**Determination of the pressure at which Li2WSnO6 (P4/m) attains a target band gap**

It was to be determined at which pressure the band gap of Li2WSnO6 (P4/m) comes to 3.814 eV within 0.020 eV. Calculations were performed with VASP at the HSE06 level. The crystal structures had been relaxed beforehand with PBEsol. Calculations can be performed only at the following settings: 0, 2.5, 5 and 10 GPa.

Initially, 0 GPa was used, and 3.412 eV was obtained. A value below the target was obtained in the first run, which used a setting at one end of the range. The search is therefore continued on the one remaining side, with 2.5 GPa. The result is 3.518 eV. The last two results, joined by a straight line, place the target at about 9.5 GPa. At 10 GPa, the nearest setting available, 3.805 eV was obtained. The target of 3.814 eV is thus met within the tolerance, and the search is ended after three runs.